### Finding a crystal with a given effective electron mass among crystals that contain tin

The task is to find, among 12 crystals that contain tin, one whose effective electron mass equals 0.30 mₑ within 0.01 mₑ. Calculations with PBEsol in VASP 6.6.1 are done one candidate at a time.

For each candidate, the band gap has already been calculated. We collect these values here.

| candidate | structure | band gap (eV) |
|---|---|---|
| CaSn2PbO6 | Pmm2 | 1.38 |
| SrCaSnPbO6 | I-4 | 0.93 |
| ZrSi3GeSnN8 | R3m | 0.99 |
| MgCu2SnS4 | I-4 | 0.34 |
| HfSnPb4Sb2O13 | Cm | 1.40 |
| Sc2SnPbO6 | Pmm2 | 0.94 |
| Ge2SnTe2Se | P3m1 | 0.32 |
| Si5SnN8 | Pm | 2.95 |
| InSnPS6 | R3 | 0.69 |
| ZrSnPb2O6 | Pm | 2.46 |
| TiSnC2 | P-4m2 | 0.63 |
| SiGeSn2O8 | C2 | 2.63 |

For crystals that contain tin, earlier results indicate that the band gap and the effective electron mass tend to rise together. This informs which candidate to try.

The starting candidate is Ge2SnTe2Se. The value obtained is 0.18 mₑ. The value is too low. A larger band gap is called for, so SrCaSnPbO6 comes next (0.93 eV). The result is 0.25 mₑ. The last two results define a straight line. It reaches the target at a band gap of about 1.37 eV. Among those left, CaSn2PbO6 is closest, at 1.38 eV, and gives 0.27 mₑ. The result lies below the target. We therefore turn to a crystal with a larger band gap: HfSnPb4Sb2O13, at 1.40 eV. Its value is 0.31 mₑ. This crystal meets the requirement, and the search ends.